We searched for the shear strain between [100] and [001] that brought the maximum zone-centre phonon frequency without LO shift of SiGe5N8 (I-4) to 847.4 cm⁻¹, within 1.0 cm⁻¹, using PBE calculations performed with the unnamed code. The grid of settings comprised 0, +2.25, +4.5 and +6.75 % only.

At 0 %, the initial calculation yielded 843.3 cm⁻¹.

A value that was too low came from the first run, which used an extreme setting. The remaining settings all lay on one side, so +2.25 % was taken next, with a result of 846.9 cm⁻¹.

The value was within the tolerance, and the search was complete after two runs.